We have 11 crystals that contain hydrogen and want one with a mean nearest-neighbour distance of 1.288 Å, give or take 0.008 Å. The mean nearest-neighbour distance is obtained from rVV10 calculations in VASP 6.6.1, for one candidate after another. The candidates and their known mean atomic masses are as follows.

| candidate | structure | mean atomic mass (u) |
|---|---|---|
| PbH9C3Cl | P2_1/m | 20.55 |
| As2TeH4C | P2_1/c | 36.69 |
| NiH2O2 | C2/m | 18.54 |
| H8C14N | C2/c | 8.27 |
| TeH5C5N3 | P-1 | 16.77 |
| MgH2O2 | P-3m1 | 11.66 |
| PH2SeC8F3 | P-1 | 17.67 |
| ZnH6C2 | P2_1/c | 10.61 |
| H5C5N3O | P-1 | 8.79 |
| H2SeC4N | P2_1/c | 17.88 |
| H4C9N2O | C2/m | 9.76 |

The choice is guided by what earlier results show for crystals that contain hydrogen, namely that a higher mean atomic mass mostly comes with a larger mean nearest-neighbour distance. For the first candidate, H5C5N3O, the calculation gives 1.155 Å. The result lies below the target. We therefore move to TeH5C5N3, with a higher mean atomic mass of 16.77 u, and obtain 1.219 Å. That is too low, so next we take a crystal with a higher mean atomic mass: PbH9C3Cl, whose mean atomic mass is 20.55 u. It gives 1.293 Å. The search is therefore over: this crystal meets the requirement.